Using CP2K 2026.2 with PBE, we search for the biaxial strain in the (010) plane that brings the in-plane stress of Sc2PBr2Cl (Pmmm) to 1.54 GPa within 0.30 GPa. Calculations are available only at -2, -1, +1 and +2 %.

The run at +2 % returns 2.75 GPa. The value is too high. Since more stretching needs more tensile stress, the next setting is -1 %, which gives -1.66 GPa. A linear estimate from the last two runs points to about +1.2 %. We run the nearest setting, +1 %, and obtain 1.47 GPa. This is within tolerance of the target, and no further runs are needed.